Worked example: choosing among crystals that contain titanium by density of states at the Fermi level

In this exercise we search among 10 crystals that contain titanium for one whose density of states at the Fermi level is 0.248 states/eV per atom within 0.020 states/eV per atom. Each candidate is calculated in turn with PBE in SIESTA 5.4.2. The mean atomic mass is already known for every candidate and is listed in the table below.

```
candidate	structure	mean atomic mass (u)
Ca2TiRuO6	I4/m	32.51
Lu2ScTiO6	I4/m	53.88
Sr2TiRuO6	I4/m	42.02
TiIrSi2	Pmn2_1	74.06
TiNbO4	Cmmm	34.13
TiWO4	Cmmm	49.28
TiNbS4	Cmmm	44.84
Y2ScTiO6	I4/m	36.66
Hf3Ti3Al2Au	Amm2	103.33
Ti3PtSi3Ge	Pm	61.95
```

Earlier results give a useful hint here. For crystals that contain titanium, a higher mean atomic mass mostly goes together with a higher density of states at the Fermi level, so we can use the mean atomic mass of each candidate to guide the choice.

Beginning with Ti3PtSi3Ge, we find 0.666 states/eV per atom.

This is too high, so we turn to a crystal with a lower mean atomic mass: Ca2TiRuO6, whose mean atomic mass is 32.51 u. It gives 0.260 states/eV per atom.

This is the crystal we were looking for, and it took two runs to find it.